At which biaxial strain in the plane normal to [001] does the volume per atom of SnPt (NiAs type) come to 20.07 Å³, within 0.01 Å³? PBEsol calculations in the unnamed code were used to find out. The available runs covered -1.42, -1, -0.53, 0 and +0.16 %, and nothing in between or beyond.

Run one was done at 0 % and gave 20.04 Å³. It was known that stretching a crystal usually gives it more volume. As the current value was too low, the search moved to +0.16 %, which gave 20.09 Å³. Although 20.07 Å³ fell between the results for 0 % and +0.16 %, neither was within the tolerance, and these two settings were adjacent. The closest run was +0.16 %, which gave 20.09 Å³. By linear interpolation, the target corresponded to about +0.10 %.